Goal: find the biaxial strain in the (001) plane at which AlGa5As6 (Cm) has a mean nearest-neighbour distance of 2.4715 Å (±0.0003 Å). All runs used CHGNet 0.3.0 in the chgnet package. Runs are only available at -1, -0.5, 0, +0.5 and +1 %.

Starting at 0 %: 2.4755 Å.

Stretching a crystal usually moves its atoms apart. With the current value too high, that points to −1 %, and the run there gives 2.4716 Å.

That is close enough, so the search stops after two runs.